For Li2MgPb (P6_3/mmc), we look for the biaxial strain in the (10-10) plane at which the density equals 4.45 g/cm³ within a tolerance of 0.02 g/cm³. The answer is found by running PBEsol calculations in VASP at several settings. Calculations in this data set can be run only at -2.4, -1.2, 0, +1.2 and +2.4 %, and no intermediate settings are available.

The initial run is made at 0 % and gives 4.62 g/cm³.
The result up to here was too high. Given that stretching a crystal usually lowers its density, the appropriate next setting was +1.2 %, and it gave 4.53 g/cm³.
Drawing a straight line through the two most recent results puts the target at about +2.3 %. The closest setting that can be used is +2.4 %, which gives 4.44 g/cm³.
This is within the tolerance of the target, so the search ended here after three runs.

All of the runs discussed so far are collected in the following table, in the order in which they were made.

| strain (%) | density (g/cm³) |
|---|---|
| 0 | 4.62 |
| 1.2 | 4.53 |
| 2.4 | 4.44 |